## Data on HfNbO4 (P-4m2): strain along [001] under uniaxial stress and the resulting volume per atom

The volume per atom of HfNbO4 (P-4m2) is to be brought to 10.73 Å³, within 0.01 Å³, by adjusting the strain along [001] under uniaxial stress. Each setting is calculated with PBEsol using VASP. Calculations are available only at the following settings: 0, +1.2, +2.4 and +3.6 %.

At 0 %, the first run yields 10.54 Å³. It is known that stretching a crystal usually gives it more volume. With the current value too low, the next run therefore uses +2.4 % and returns 10.73 Å³. That is close enough to 10.73 Å³, and no further runs are made. In total two runs were needed.